To find which of 13 crystals of two elements reaches a volume per atom of 12.01 Å³ within 0.90 Å³, calculations with PBE in VASP 6.6.1 are made candidate by candidate.

The table below lists the mean atomic mass, already known, for each candidate.

```
candidate        mean atomic mass (u)
GaSb5 (P6mm)                      113
Mn3Si (Fm-3m)                      48
CdAu (P4_2/ncm)                   155
Mo3H (P6mm)                        72
CuAu (R-3m)                       130
SiB6 (Pm-3m)                       13
Zn3O (P-62m)                       53
TiIn4 (I4/mmm)                    101
GaH (WC type)                      35
KBa (P4/mmm)                       88
AlNi (P1)                          43
La6N (P4/mmm)                     121
PdGe5 (P-6m2)                      78
```

Among crystals of two elements, a higher mean atomic mass has mostly gone with a larger volume per atom in earlier results, and this guides the search. To begin with, TiIn4 is calculated and yields 25.18 Å³. Too high a result calls for a lower mean atomic mass, and Mo3H, with 72 u, gives 15.00 Å³. On a straight line through the two latest results, the target lies near a mean atomic mass of 63 u. Among the remaining candidates, Zn3O (53 u) is closest and yields 26.38 Å³. Against expectation, Zn3O led away from the target, so factors besides the mean atomic mass matter. The search continues nonetheless. Next, because the value is too high, comes SiB6, whose mean atomic mass of 13 u is lower. Its result is 10.07 Å³. A straight line through the last two results puts the target at a mean atomic mass of about 18 u. Of those left, GaH comes nearest (35 u), and it gives 11.65 Å³. Since this is within the tolerance of the target value, this crystal is the one that was looked for, found after five runs.